# Target distance to the site's neighbours of PdPtSi2 (Pmc2_1): scan over share of Si replaced by Ge

Calculations with PBEsol in VASP 6.6.1 were used to find the share of Si replaced by Ge giving PdPtSi2 (Pmc2_1) a distance to the site's neighbours of 2.587 Å, within 0.003 Å. No runs were possible between or beyond the listed settings, which were 0, 6.25, 12.5 and 25 %.

The run at 6.25 % came first and gave 2.635 Å. The value was too high. With only one run, the direction was unknown, so a second run followed at 0 %, giving 2.585 Å. That met the target of 2.587 Å within the tolerance, so the search stopped. By interpolation, 2.587 Å itself corresponded to about 0.25 %.